Finding a match in volume per atom among crystals that contain indium

The goal is to find, among 14 crystals that contain indium, a crystal whose volume per atom is 10.494 Å³ to within 0.600 Å³. The volume per atom was computed with WC in GPAW, candidate by candidate. Here are the candidates with their known mean atomic mass:

```
candidate,structure,mean atomic mass (u)
GaInSb2,R3m,107.02
InBN2,R3m,38.41
InCuSe2,P-4m2,84.08
GaInN2,P3m1,53.14
InAlN2,P3m1,42.45
Sc3InN,Pm-3m,52.74
Ti2InW,P4/mmm,98.60
GaInP2,R3m,61.62
GaIn3SbAs3,Pm,95.09
GaInCdSe4,P222,87.55
InAuSn,half-Heusler,143.50
In2CuAgS4,I-4,66.16
Al2InAs3,P3m1,65.59
GaInAs2,R3m,83.60
```

Earlier results for crystals that contain indium show that a higher mean atomic mass mostly goes with a larger volume per atom, so that's a useful guide for picking the next candidate.

The first candidate is GaInP2, and its volume per atom comes out at 22.896 Å³.

That's above the target. Next is InBN2, whose mean atomic mass is lower at 38.41 u, and it gives 10.395 Å³.

This one meets the target of 10.494 Å³, so the search ends here after two runs.